We look for the biaxial strain in the (001) plane at which In3As2P (I-4m2) has a mean nearest-neighbour distance of 2.585 Å. A deviation of up to 0.002 Å is accepted. The calculations use PBEsol in VASP. Calculations are available only at -1.5, 0, +1.5 and +3 %.

At +3 %, the first run gives 2.621 Å.
The current value is too high. From physics, stretching a crystal usually moves its atoms apart. The search therefore moves to +1.5 %. This run gives 2.609 Å.
A straight line through the two latest runs suggests about −1.5 %. The run is made at −1.5 %, the closest available setting. It gives 2.586 Å.
The result falls inside the tolerance. The search is complete.